At which biaxial strain in its plane does the band gap of PbI2 (single layer) reach 3.918 eV, within 0.007 eV? We answer this with PBE0@PBE calculations in GPAW. Before these calculations, all structures were relaxed with a different method, PBEsol. The available runs cover -1, 0, +1 and +2 % and no other settings.

A first run at 0 % yields 3.934 eV.

The first value is too high, and one point gives no direction. The run at −1 % returns 3.965 eV.

The last step went the wrong way, so the next run is at +2 %, on the other side. It gives 3.873 eV.

From the last two runs, a linear estimate gives +0.5 %. At +1 %, the closest available setting, the result is 3.900 eV.

Between the neighbouring settings 0 % and +1 %, the result passes 3.918 eV, but neither setting lands within the tolerance. The best available is 0 %, which gives 3.934 eV. Interpolating linearly between the two results gives an estimate of about +0.5 %.